### Adjusting the pressure to set the volume per atom of BaS (rock salt)

The question here is at which pressure the volume per atom of BaS (rock salt) reaches 33.0 Å³, within 0.1 Å³. We answer it with PBE calculations in the unnamed plane-wave code. The choice is limited to -2, -1, 0, 0.3, 0.7, 1.5, 5, 7.5 and 10 GPa. Runs at other settings are not possible.

The first run, at 0.7 GPa, gives 32.7 Å³. The result so far is too low, and pressure lowers the volume per atom. On that basis the search continues with -1 GPa, which returns 34.1 Å³.

The last two points, joined by a straight line, suggest about 0.34 GPa. We take the nearest available setting, 0.3 GPa, which gives 33.0 Å³. The result lies within the tolerance, which completes the search after three runs.